The question here is which of 11 crystals of space group Pm has a density of 3.7 g/cm³, within 0.1 g/cm³. The density is calculated for one candidate at a time with SevenNet-0+D3(BJ) in SevenNet. The table below gives the mean atomic mass of each candidate, which is available before the search begins.

```
candidate       mean atomic mass (u)
Mo2TeSeS2                         77
Ga3In5Se5S3                       80
Bi4Sb4Te3Se3S6                   107
CsNaH2O2                          32
Mo4TeSe7                          89
K8SiSn3O12                        37
KLaHfTiO6                         50
ZrHf2TiO8                         52
InBi2SbTe4S2                     123
CdHg5Se3S3                       121
ZnSnF6                            37
```

Among crystals of space group Pm, earlier results show that those with a higher mean atomic mass mostly have a higher density. This guides the choice of the next candidate. The first calculation, for Ga3In5Se5S3, yields 4.9 g/cm³. Since the result lies above the target, a crystal with a lower mean atomic mass is taken next: ZrHf2TiO8, at 52 u, which gives 7.7 g/cm³. For ZrHf2TiO8 the value moved away from the target, which the rule of thumb did not predict. The mean atomic mass therefore does not decide the outcome alone, and the search continues. With the last result too high, CsNaH2O2 is chosen next for its lower mean atomic mass of 32 u. Its calculation gives 2.9 g/cm³. The result falls short of the target, so the search moves to KLaHfTiO6, whose mean atomic mass of 50 u is higher. It gives 6.4 g/cm³. This is too high, so the next candidate should have a lower mean atomic mass. The choice is K8SiSn3O12, whose mean atomic mass is 37 u, and it gives 3.7 g/cm³. Since the result lies within the tolerance around the target of 3.7 g/cm³, this crystal is the one sought, and the search is complete.